For In (I4/mmm), the goal is a lattice parameter a of 3.38 Å within 0.01 Å, and PBEsol calculations in the unnamed code are used to find the pressure that achieves it. Because the runs could be performed only at 0, 0.5, 1 and 2 GPa, the search for the wanted value is restricted to these settings.

The search opens with a run at 0.5 GPa, which gives 3.36 Å. The value so far was too low. Because pressure usually shortens the lattice parameters, the next run used 0 GPa, which gave 3.38 Å. This meets the target of 3.38 Å within the tolerance, and the search stops.